Finding the strain along [010] under uniaxial stress that gives In2S3 (Cc) a chosen effective hole mass

The question is which strain along [010] under uniaxial stress gives In2S3 (Cc) an effective hole mass of 1.20 mₑ, with a tolerance of 0.01 mₑ. Runs with mBEEF in VASP 6.6.1 settle it. All structures enter these calculations after a prior relaxation with HSE06. We can run the calculation only at -4.5, -3, -1.5 and 0 %.

We start the search at −1.5 %, which gives 1.24 mₑ. We are above the target but cannot yet tell which way to move, so we calculate at −3 % as well. This gives 1.32 mₑ. The last step goes the wrong way, so we turn to 0 %, on the other side. It gives 1.20 mₑ. With this value inside the tolerance, the search stops. It takes three runs in all.